**Using the pressure to reach a target minimum optical phonon frequency for Ga2Cd2O5 (P-3m1)**

In this example, the question is at which pressure the minimum optical phonon frequency of Ga2Cd2O5 (P-3m1) reaches 52.3 cm⁻¹, within 0.7 cm⁻¹. To answer it, we run calculations with rev-vdW-DF2 in VASP. For this question, the allowed settings are 0, 2, 4 and 6 GPa. A run at any other setting is not possible.

Starting at 0 GPa, the result is 37.3 cm⁻¹. With the first run at the end of the range and its value too low, the settings on one side are all that is left. The run with 2 GPa gives 42.5 cm⁻¹. Next, we draw a straight line through the last two points. It meets the target near 5.8 GPa, so we run at 6 GPa, the closest setting, and get 52.2 cm⁻¹. That is within the tolerance of the target, so the search is finished.

Here is a summary of all the runs, arranged in the order in which they were performed.

```json
[
  {"pressure (GPa)": 0, "min. optical phonon at Γ (cm⁻¹)": 37.3},
  {"pressure (GPa)": 2, "min. optical phonon at Γ (cm⁻¹)": 42.5},
  {"pressure (GPa)": 6, "min. optical phonon at Γ (cm⁻¹)": 52.2}
]
```